## Matching a target minimum direct gap among films that contain carbon

Among 10 films that contain carbon, a crystal with a minimum direct gap of 3.5 eV, within 0.2 eV, was sought. Candidates were calculated one after another with PBEsol in Quantum ESPRESSO.

Values of the mean nearest-neighbour distance, taken from earlier calculations, were available for all candidates and are listed below.

| candidate | crystal structure | film | mean nearest-neighbour distance (Å) |
|---|---|---|---|
| BaCO3(100) | C2/m | 6.7 Å | 1.5531 |
| CdCN2(110) | I-42d | 3.4 Å | 1.4362 |
| CsRb3CuIrC4(11-20) | P3m1 | 10.9 Å | 2.0821 |
| CO2(100) | P4_12_12 | 6.0 Å | 1.2852 |
| BaCSNCl(010) | P2_1/m | 9.1 Å | 1.9506 |
| Hf4P4C(100) | I4/mmm | 9.1 Å | 2.3873 |
| LaCO(010) | C2/m | 4.0 Å | 1.8988 |
| Li2CN2(100) | I4/mmm | 3.7 Å | 1.5287 |
| Si4Ge2SnC3(100) | I-4m2 | 3.5 Å | 1.9469 |
| Al4C3(11-20) | R-3m | 8.3 Å | 1.9584 |

In earlier results for films that contain carbon, those with a larger mean nearest-neighbour distance had mostly shown a smaller minimum direct gap. The candidates were selected on this basis.

1. The search started with Al4C3(11-20), for which the result was 1.2 eV.
2. The result fell short of the target, and Li2CN2(100), whose mean nearest-neighbour distance was 1.5287 Å, was chosen for its smaller mean nearest-neighbour distance. It gave 3.6 eV.

This was the crystal that had been looked for, and the search ended.